The surface energy was to come to 0.85 J/m², within 0.03 J/m², for one of 13 films that contain barium. The candidates were calculated singly with MACE-MPA-0+D3(BJ) in MACE.

For each candidate the mean nearest-neighbour distance was known from earlier calculations, as listed in the following table.

| candidate | crystal structure | film | mean nearest-neighbour distance (Å) |
|---|---|---|---|
| BaSrZr2O6(100) | I-42m | 8.8 Å | 2.161 |
| Ba3In2O6(101) | I4/mmm | 4.1 Å | 2.265 |
| BaHgO2(11-20) | R-3m | 8.4 Å | 2.139 |
| BaZrO3(100) | I4/mcm | 11.9 Å | 2.183 |
| BaTeS2(100) | P-42_1m | 14.4 Å | 2.657 |
| Ba2LiReO6(110) | Fm-3m | 5.7 Å | 2.035 |
| Ba2YTaO6(110) | Fm-3m | 9.0 Å | 2.162 |
| BaSr4O5(010) | Immm | 5.2 Å | 2.454 |
| Ba3Lu2O6(101) | I4/mmm | 4.2 Å | 2.238 |
| BaPSe3(010) | P2_1/c | 8.1 Å | 2.427 |
| BaBiBrO2(100) | I4mm | 4.1 Å | 2.451 |
| BaS2(010) | C2/c | 9.6 Å | 2.436 |
| BaNaP(10-10) | P-62m | 6.8 Å | 2.971 |

Among films that contain barium, earlier results had shown that the surface energy was mostly lower where the mean nearest-neighbour distance was larger. The candidates were picked with this in mind. The calculation for BaSrZr2O6(100), taken first, gave 1.35 J/m². The result was too high. Next came BaSr4O5(010), with a larger mean nearest-neighbour distance of 2.454 Å, which gave 0.64 J/m². Drawing a straight line through the last two results gave a mean nearest-neighbour distance of about 2.367 Å. BaPSe3(010), at 2.427 Å, was closest among those left and gave 0.54 J/m². With BaPSe3(010), the result moved away from the target despite its mean nearest-neighbour distance. The rule of thumb did not hold here, and the search went on. Since the value fell short of the target, BaZrO3(100), with its smaller mean nearest-neighbour distance of 2.183 Å, was taken next, giving 1.35 J/m². By a straight line through the last two points, the target lay at a mean nearest-neighbour distance of about 2.334 Å. Among the remaining candidates Ba3In2O6(101) was nearest (2.265 Å) and gave 0.87 J/m². This was the crystal that was sought, and the search stopped after five runs.